Runs in SIESTA 5.4.2 with LDA are used to find the biaxial strain in the (11-20) plane at which the minimum direct gap of ZnGeO3 (R-3) comes to 2.765 eV, to within 0.006 eV. Before these calculations, each structure was relaxed using r2SCAN. No setting other than -2.25, -1.5, -0.75 and 0 % can be run.

A first run is made at 0 %. It gives 2.643 eV. -1.5 % comes next and gives 2.728 eV. The opening run, made at the end of the range, came out too low, which left only one direction to search. A straight line through the last two runs reaches the target at about -2.15 %. The nearest available setting, -2.25 %, gives 2.765 eV. The result is within the tolerance. The search is complete after three runs.